Using PBE in VASP 6.6.1, we calculate the effective electron mass of 11 crystals that contain scandium one after the other until one of them comes within 0.02 mₑ of 0.70 mₑ. The crystal structures had been relaxed with PBEsol before these calculations. The table below gives the minimum direct gap for each candidate, taken from earlier calculations.

| candidate | minimum direct gap (eV) |
|---|---|
| Ba2ScSbO6 (P4/mmm) | 0.8 |
| Sc2GaIn2N5 (Cm) | 2.0 |
| ScGaP2O8 (P-4) | 5.0 |
| Sc3Al2InN6 (C2/m) | 0.8 |
| Sc2In2BN5 (Cm) | 0.8 |
| YScAl4N6 (Cm) | 2.8 |
| ScIn2Cu3O6 (C2/m) | 1.5 |
| ScInO3 (R3c) | 2.9 |
| ScTaO4 (C2/m) | 4.1 |
| Sc2InBN4 (R-3m) | 2.0 |
| Sc2AlN3 (P-3m1) | 1.8 |

In crystals that contain scandium, as earlier results show, the effective electron mass is mostly larger when the minimum direct gap is larger. This served as our guide in the search.

1. We start with Sc3Al2InN6, which gives 0.28 mₑ.
2. The last result falls short, so we go to ScInO3, where the minimum direct gap is larger (2.9 eV). The calculation gives 0.40 mₑ.
3. Since the value is too low, the next choice is ScGaP2O8, with a larger minimum direct gap of 5.0 eV. Its result is 0.70 mₑ.

That matches the target of 0.70 mₑ, and the search stops after three runs.